Which of 13 crystals with the wurtzite structure has a band gap of 6.847 eV, to within 0.200 eV? To answer this, the band gap is calculated with GLLB-SC in GPAW for one candidate at a time. The geometries were not optimised in this step, having previously been relaxed with PBEsol. The table below gives the mean atomic mass of every candidate, which is known in advance.

| candidate | mean atomic mass (u) |
|---|---|
| AlP | 29.0 |
| GaP | 50.3 |
| CdTe | 120.0 |
| CdSe | 95.7 |
| MgO | 20.2 |
| BeS | 20.5 |
| BeTe | 68.3 |
| ZnO | 40.7 |
| MgS | 28.2 |
| BP | 20.9 |
| SnC | 65.4 |
| MgTe | 76.0 |
| LiBr | 43.4 |

For crystals with the wurtzite structure, earlier results suggest that a higher mean atomic mass usually accompanies a smaller band gap, and the candidates are chosen with this in mind. GaP is calculated first and gives 2.272 eV. Being too low, this value points to a crystal with a lower mean atomic mass. MgO, with 20.2 u, is calculated next and gives 6.929 eV. The result matches the target of 6.847 eV, so this crystal is the one sought.